Target: a band gap of 3.044 eV ± 0.200 eV, among 15 crystals that contain beryllium. Each band gap is calculated individually with r2SCAN in VASP. The table lists the mean nearest-neighbour distance of each candidate, taken from earlier calculations.

| candidate | mean nearest-neighbour distance (Å) |
|---|---|
| BeS (NiAs type) | 2.314 |
| BeCu2S2 (I4/mmm) | 2.478 |
| BeSe (zinc blende) | 2.237 |
| CaBe2Ge2 (P4/nmm) | 2.486 |
| HfBeAg2S4 (I-42m) | 2.276 |
| ZnBePb2As4 (Ama2) | 2.406 |
| Zn3Be2TeS4 (R3m) | 2.269 |
| BeWO4 (F-43m) | 1.642 |
| ZnBeGeSnP4 (Ama2) | 2.294 |
| Zn2BeHg3Se6 (Cm) | 2.441 |
| BeAg2SnS4 (I-42m) | 2.277 |
| Be5HgTe6 (Cm) | 2.476 |
| ZnBeSi2As4 (I-42m) | 2.300 |
| KBe2BO3F2 (R32) | 1.591 |
| Be2SeS (P-4m2) | 2.155 |

Among crystals that contain beryllium, a larger mean nearest-neighbour distance has mostly gone with a smaller band gap in earlier results. The search uses this to pick candidates. For ZnBeGeSnP4, the first candidate, the calculated band gap is 0.229 eV. Below the target, so the search turns to a smaller mean nearest-neighbour distance. Be2SeS, at 2.155 Å, yields 2.985 eV. With this result, the sought crystal is found and the search is complete.